Which strain along [001] under uniaxial stress brings LaN (rock salt) to the wanted volume per atom

At which strain along [001] under uniaxial stress does LaN (rock salt) reach a volume per atom of 17.899 Å³, within 0.020 Å³? I worked this out with PBEsol calculations in VASP 6.6.1. For the setting itself, the options are limited to -2.4, -1.2, 0, +1.2 and +2.4 %.

At 0 %, the first result was 18.068 Å³. With the current value too high, and given that stretching a crystal usually gives it more volume, the sensible next step was -1.2 %. It produced 17.979 Å³.

Drawing a straight line through the last two results puts the target near -2.3 %, so I went to the closest setting, -2.4 %, and got 17.893 Å³. This lands close enough to the target of 17.899 Å³, and the search ended after three runs.